Among 12 crystals of three elements, we look for a crystal whose mean nearest-neighbour distance equals 2.7606 Å within 0.0400 Å. Each candidate is calculated in turn with LDA in SIESTA. The table collects the mean atomic mass of the candidates, which we know before starting.

```
candidate	mean atomic mass (u)
Hf3IrSi4 (Pm)	105
Mo2SeS3 (Cm)	61
In2BiSb (P-4m2)	140
NiIrSi4 (P4/mmm)	61
CaSnO2 (Pmma)	48
LiAlSe2 (Pna2_1)	48
Co2CuAg3 (P2/m)	84
ZrVC2 (R-3m)	42
Al6AsN5 (P31m)	26
Ag3Au2Pd3 (P4mm)	130
Pb2SeS (Pmn2_1)	131
LiNbO3 (Amm2)	30
```

For crystals of three elements, earlier results link a higher mean atomic mass to a larger mean nearest-neighbour distance in most cases, which directs the search.

1. For LiNbO3, the first candidate, we obtain a mean nearest-neighbour distance of 1.8775 Å.
2. The value falls short of the target, and we choose In2BiSb, whose mean atomic mass is higher at 140 u. It gives 2.8361 Å.
3. The straight line through the last two results meets the target at a mean atomic mass of about 131 u, so Pb2SeS, with 131 u, comes next. It gives 2.9395 Å.
4. Contrary to the rule of thumb, Pb2SeS lands further from the target, which shows that mean atomic mass is not all that counts. The search goes on. To bring the value down, we select Hf3IrSi4, whose mean atomic mass of 105 u is lower, and obtain 2.5230 Å.
5. The last two results place the target at a mean atomic mass of about 120 u on a straight line. Nearest among the remaining crystals is Ag3Au2Pd3 (130 u), which gave 2.7678 Å.

The result identifies this crystal as the one sought.